Screening crystals of space group P4/nmm by their density

Here is our question. Which of 13 crystals of space group P4/nmm has a density of 11.65 g/cm³, within 0.40 g/cm³? We calculate the density for one candidate at a time, using PBEsol in the unnamed code.

We already know the mean atomic mass of each candidate. They are shown in the table below.

\begin{tabular}{lr}
\hline
candidate & mean atomic mass (u) \\
\hline
TiWN & 82 \\
TaRuN & 99 \\
ZrTiAg & 82 \\
TaWGe & 146 \\
LaFePO & 60 \\
BaSrZrTiO6 & 46 \\
PtRu & 148 \\
NaFeAs & 51 \\
YCdPt2P & 124 \\
CrWO6 & 41 \\
NiIrGe & 108 \\
ZnInSb & 101 \\
TiMnCo4Si2 & 49 \\
\hline
\end{tabular}

Earlier results for crystals of space group P4/nmm show a trend. Those with a higher mean atomic mass mostly have a higher density. We use this to guide our choice.

We start with TiMnCo4Si2. The calculation gives 7.37 g/cm³.

The value lies below the target. The next candidate should have a higher mean atomic mass. TiWN has 82 u, and it gives 11.62 g/cm³.

The result for TiWN is 11.62 g/cm³. That lies within the tolerance. The search ends here.